In this exercise, we look for the pressure at which Ge2Sb2Te5 (P-3m1) has a volume per atom of 28.3 Å³, to within 0.1 Å³. The calculations use rev-vdW-DF2 in Quantum ESPRESSO. Keep in mind that runs exist for 0, 1.5, 3 and 4.5 GPa only.

Our first run is at 4.5 GPa. The result is 27.6 Å³. At this point the result is too low, and pressure lowers the volume per atom. The search therefore continues with 1.5 GPa, which yields 29.1 Å³. From a straight line through the last two points, the target should lie near 3.1 GPa. The closest setting we can use is 3 GPa, and there the result is 28.3 Å³. This is within the tolerance, so the search ends here.